The question is at which biaxial strain in the (10-10) plane the volume per atom of ZnTe (wurtzite) reaches 27.07 Å³, within 0.08 Å³. Calculations with PBEsol in the unnamed code provide the answer. Only the settings -2.4, -1.2, 0, +1.2 and +2.4 % can be examined, as the runs are restricted to these values.

The value obtained at 0 %, the starting point, is 27.91 Å³.

It is known that stretching a crystal usually gives it more volume. As the result so far was too high, the search continued with -2.4 %, yielding 27.10 Å³. This is close enough to the target of 27.07 Å³, and the search ended after two runs.